### Finding the strain along [001] under uniaxial stress that gives HfPt8Mo (P-1) a target density

At which strain along [001] under uniaxial stress does the density of HfPt8Mo (P-1) reach 20.028 g/cm³, within 0.020 g/cm³? We answer this with PBEsol calculations in VASP. The available settings are -2.4, -1.2, 0, +1.2 and +2.4 %, and no others can be used for a run.

Our first calculation is at 0 %. It gives 19.863 g/cm³. The value so far is too low. Since stretching a crystal usually lowers its density, the next run uses -1.2 %, which gives 19.944 g/cm³. From the last two runs, a straight line suggests -2.4 %. We take the nearest available setting, -2.4 %, and obtain 20.021 g/cm³. With this, we are within the tolerance of the target, and no further runs are needed.